### Search over biaxial strain in the (110) plane for a given Fermi velocity in TaNbC2 (P4/mmm)

At which biaxial strain in the (110) plane does the Fermi velocity of TaNbC2 (P4/mmm) reach 8.48 ×10⁵ m/s, within 0.02 ×10⁵ m/s? This is answered with PBEsol calculations in GPAW 26.7.0. The accessible settings are limited to -1.5, -0.75, 0, +0.75 and +1.5 %, and no intermediate values can be run.

A first run at −1.5 % yields 8.80 ×10⁵ m/s.

With the first run at the end of the available range and its result too high, all remaining candidates lie on one side. 0 % is tried next and gives 8.65 ×10⁵ m/s.

From a linear estimate through the last two runs, the target lies near +1.70 %. The run at +1.5 %, the closest available, gives 8.49 ×10⁵ m/s.

Here the result falls within the tolerance, which concludes the search.

Listed in the following table are all runs, in the order they were made.

| strain (%) | mean Fermi velocity (×10⁵ m/s) |
|---|---|
| −1.5 | 8.80 |
| 0 | 8.65 |
| 1.5 | 8.49 |